**Finding a crystal with a wanted density among crystals of space group R-3m**

Which of 14 crystals of space group R-3m has a density of 11.523 g/cm³, within 0.300 g/cm³? To find out, I calculated the density of the candidates one at a time with PBEsol in the unnamed plane-wave code. The table below lists the mean atomic mass of each candidate, which was known beforehand:

| candidate | mean atomic mass (u) |
|---|---|
| Ta6Al7 | 98.04 |
| KAsO2 | 36.50 |
| CsTe2S6 | 64.50 |
| Ru4Mo3 | 98.88 |
| TaCrN2 | 65.24 |
| Cd2HgO3 | 78.90 |
| Al4NiIr2Ru | 81.52 |
| Ni3Au2 | 114.00 |
| LiErSe2 | 83.04 |
| ScGaIn2N4 | 50.04 |
| Sr3Ta2O8 | 57.90 |
| CdHgC2N4 | 49.13 |
| TaNbSi2 | 82.51 |
| AgBiSe2 | 118.70 |

In earlier results for crystals of space group R-3m, the mean atomic masses and densities mostly rise together, a higher mean atomic mass going with a higher density. I used this when choosing among the candidates.

The first calculation, for ScGaIn2N4, gave 7.274 g/cm³. Since this falls short of the target, I turned to a crystal with a higher mean atomic mass, namely LiErSe2 (83.04 u), and obtained 6.299 g/cm³. This went against the rule of thumb: with LiErSe2, the value moved further from the target. Evidently the mean atomic mass is not the only factor, and I continued. As the value was too low, I moved to Ni3Au2, whose mean atomic mass of 114.00 u is higher. It gave 14.171 g/cm³. A straight line through the last two results puts the target at a mean atomic mass of about 103.59 u. Of the candidates left, Ru4Mo3 comes nearest, at 98.88 u, and it gave 11.537 g/cm³. This crystal is therefore the one sought, found after four runs.